# Setting the mean nearest-neighbour distance of La2SO2 (P-3m1) by varying the biaxial strain in the (0001) plane

The aim is a mean nearest-neighbour distance of 2.512 Å for La2SO2 (P-3m1), within 0.002 Å. The biaxial strain in the (0001) plane required is searched for with PBEsol in Quantum ESPRESSO 7.5. Calculations are available for 0, +0.8, +1.6 and +2.4 % only.

Starting at 0 %, a value of 2.523 Å is obtained. The first run was made at the extreme setting and gave a value that is too high, so only settings on one side remain. The next run, at +0.8 %, gives 2.512 Å. The target of 2.512 Å is met within the tolerance, and the search is stopped.